Task: find the pressure at which the lattice parameter a of ScTaO4 (Pc) reaches 4.988 Å, within 0.007 Å. Each trial is a PBEsol calculation in GPAW. The settings that can be run are 0, 3, 6 and 12 GPa, and nothing in between.

Starting at 0 GPa, the result is 5.006 Å.

So far the result is too high, and it is known that pressure usually shortens the lattice parameters. The search therefore continues with 6 GPa and obtains 4.932 Å.

With the target between the values at 0 GPa and 6 GPa, a run at 3 GPa, which lies between them, gives 4.969 Å.

Since 4.988 Å lies between the results for the adjacent settings 0 GPa and 3 GPa, and neither is within the tolerance, no available setting fits. The best we can report is 0 GPa, giving 5.006 Å. Linear interpolation between the two suggests about 1.5 GPa.

For reference, here are the runs just described, listed in the order in which they were done.

```
pressure (GPa)  a (Å)
0               5.006
6               4.932
3               4.969
```